The aim here is to identify, among 10 crystals of space group I-4m2, a crystal whose volume per atom equals 22.817 Å³ within 0.700 Å³. Candidates are calculated one after another with optB88-vdW in CP2K.

For each candidate, the mean atomic mass is already available and is listed below.

```
candidate	mean atomic mass (u)
AlGa2As2P	57.87
LuScAs2O8	41.48
GeSb2S4	63.48
GeSb2Se4	90.29
Ti2CO2	27.95
ZrHfSi2O8	37.82
GeSb2Te4	118.08
Al3As2P	43.63
TlAuSe2	139.82
AlGa4Sb5	91.47
```

Earlier results for crystals of space group I-4m2 show that those with a higher mean atomic mass mostly have a larger volume per atom, and this guides the choice of candidates.

TlAuSe2 is calculated first and gives 26.780 Å³.

Being too high, this value points to a crystal with a lower mean atomic mass. GeSb2Te4, with 118.08 u, is calculated next and gives 33.572 Å³.

The result for GeSb2Te4 has moved away from the target, contrary to the rule of thumb, which indicates that the mean atomic mass is not the only factor involved. The search nonetheless continues. To lower the result, the search moves to a lower mean atomic mass, selecting GeSb2S4 (63.48 u). The value obtained is 24.384 Å³.

Drawing a straight line through the two most recent results, the target corresponds to a mean atomic mass of approximately 54.17 u. The closest remaining candidate is AlGa2As2P, at 57.87 u, which gives 22.870 Å³.

The result matches the target of 22.817 Å³, so this crystal is the one sought.